# Finding the biaxial strain in the (001) plane that gives Cu2AgAu (Pmm2) a chosen mean nearest-neighbour distance

The aim is a mean nearest-neighbour distance of 2.7064 Å for Cu2AgAu (Pmm2), within 0.0020 Å, and the setting to vary is the biaxial strain in the (001) plane. Each run is a PBEsol calculation in GPAW. Keep in mind that the only settings I am able to compute are -1, -0.5, 0, +0.5 and +1 %.

Starting at 0 %, I find 2.6961 Å.
The current result is too low. I use the fact that stretching a crystal usually moves its atoms apart, so +1 % is the natural next step. It gives 2.7160 Å.
The linear estimate from the last two runs is about +0.52 %. The nearest setting I can use is +0.5 %, and there I obtain 2.7068 Å.
That is within the tolerance, so I stop here.